Screening crystals that contain manganese for a target density

Among 12 crystals that contain manganese, which one has a density of 6.61 g/cm³, to within 0.20 g/cm³? Candidates are calculated one after the other with PBEsol in Quantum ESPRESSO. Each candidate is listed below together with its mean atomic mass, which is already known.

| candidate | structure | mean atomic mass (u) |
|---|---|---|
| SrMnCO2 | P4/mmm | 37 |
| MnNi2Sb | P4/mmm | 74 |
| KMnCu3S4 | P-43m | 46 |
| Mn2CuSe2S | P3m1 | 61 |
| MnNi2Pt | Cmmm | 92 |
| ZrMn2 | cubic Laves | 67 |
| ScVMnCo | P4mm | 52 |
| SrCaTiMnO6 | Pmmm | 33 |
| Mn2NiAuSb2 | P-62m | 102 |
| Mn3Co5 | Im-3m | 57 |
| Mn3Cu3Sb2P | P3m1 | 70 |
| MnFe3 | Cmmm | 56 |

The selection of candidates is guided by earlier results for crystals that contain manganese, in which a higher mean atomic mass mostly goes with a higher density.

1. The first candidate is MnNi2Sb, whose density comes out as 8.88 g/cm³.
2. Being above the target, this result points to a crystal with a lower mean atomic mass. MnFe3, whose mean atomic mass is 56 u, gives 8.55 g/cm³.
3. The value lies above the target. The search therefore moves to SrMnCO2, whose mean atomic mass of 37 u is lower, and obtains 5.48 g/cm³.
4. A linear estimate from the two most recent results puts the target near a mean atomic mass of 44 u. The nearest remaining candidate is KMnCu3S4 (46 u), which yields 3.77 g/cm³.
5. Contrary to expectation, the result for KMnCu3S4 is further from the target. The mean atomic mass alone does not account for the behaviour, and the search continues. Since the result falls short of the target, the next candidate should have a higher mean atomic mass. ScVMnCo, at 52 u, is selected and yields 6.73 g/cm³.

The value agrees with the target of 6.61 g/cm³ within the tolerance, so this crystal is the one being looked for.